The aim is to find, among 9 sheets that contain sulfur, one whose electron affinity is 5.321 eV within 0.050 eV. Candidates are done one at a time, with PBE in GPAW. The crystal structures used here were relaxed beforehand with PBE+D3(BJ). The table below gives the band gap of each candidate, taken from earlier calculations.

```
candidate                    form  band gap (eV)
PtSnS4                   3 layers            1.1
TiSeS                single layer            0.5
ZrHfS4                   2 layers            1.0
SnS2       turned 180°, S over Sn            1.4
WMoSe2S2             single layer            1.5
Sb2S3                    2 layers            1.0
ZrS2                 single layer            1.0
WS2                      3 layers            1.1
Cu2WS4                   3 layers            1.5
```

Earlier results on sheets that contain sulfur give a trend. Where the band gap is larger, the electron affinity is mostly smaller. The choice of candidate follows it.

The first calculation, for PtSnS4, gives 4.912 eV. The value is too low. So the next pick is ZrHfS4, whose band gap is smaller, at 1.0 eV. It gives 5.315 eV. This crystal is the one sought. No further candidates need checking.